Goal: a band gap of 2.6 eV, with a tolerance of 0.2 eV. Candidates: 14 crystals that contain tin. Method: LAK in VASP, one crystal per run. The crystal structures were relaxed beforehand with LDA. Known in advance, the mean atomic mass of each candidate is listed below:

| candidate | structure | mean atomic mass (u) |
|---|---|---|
| Co2NiSn2 | P3m1 | 83 |
| Ba2TiSnO6 | P4/mmm | 54 |
| Si3Ge4Sn | P-43m | 62 |
| GeSn5C4 | R3m | 71 |
| Si2GeSnC2 | P3m1 | 45 |
| HfSiGeSnO8 | P-1 | 44 |
| TaSn2BiO6 | I4/m | 72 |
| SiSn3O8 | Immm | 43 |
| Ti2SnPb3O9 | Cmmm | 65 |
| Sr2HfSnO6 | P4/mmm | 57 |
| Sn4SeS7 | R3m | 65 |
| GeSnPb2C2 | P3m1 | 105 |
| Ba2ZrSnO6 | P4/mmm | 58 |
| Ge3Sn | R3m | 84 |

For crystals that contain tin, a higher mean atomic mass has mostly come with a smaller band gap in earlier results, and the choice uses this.

The first candidate is GeSn5C4. Its band gap comes out as 0.0 eV.

Too low. A crystal with a lower mean atomic mass comes next: HfSiGeSnO8, at 44 u. It gives 3.4 eV.

Linear estimate from the last two results: a mean atomic mass near 50 u. Of the remaining candidates, Ba2TiSnO6, at 54 u, comes nearest. Result: 2.5 eV.

This is the crystal that was looked for.